Among 12 crystals that contain gallium, one with an estimated Vickers hardness of 5.6 GPa, within 0.2 GPa, was to be found. Candidates were calculated one at a time with PET-OMat-S in UPET 0.3.1.

From earlier calculations, the following values of bulk modulus are available for the candidates:

```
candidate       structure  bulk modulus (GPa)
AlGaInSb3            Imm2               42.21
Al2GaIn3N6           P31m              143.64
Ga3InSb4            P-43m               42.40
AlGa2Sb3            I-4m2               47.24
GaAlSb2              P2/m               43.05
Al3GaIn2Sb2As4         Cm               52.89
AlGa5Sb2As4            P1               54.48
GaIn2Sb2P            Imm2               44.67
GaIn4Sb2As3            Cm               44.73
Al3GaSbAs3            R3m               59.35
AlGa2P2N            I-4m2               95.15
Ga4InAs5              R3m               55.76
```

Among crystals that contain gallium, earlier results indicate that the estimated Vickers hardness is mostly higher where the bulk modulus is higher. This served as a guide in the search.

For GaIn4Sb2As3, the first candidate, the estimated Vickers hardness came out as 3.6 GPa.

Too low, so the search moved to a higher bulk modulus, choosing Al3GaSbAs3 at 59.35 GPa. It gave 5.5 GPa.

This crystal is therefore the one that was looked for, and the search was ended there.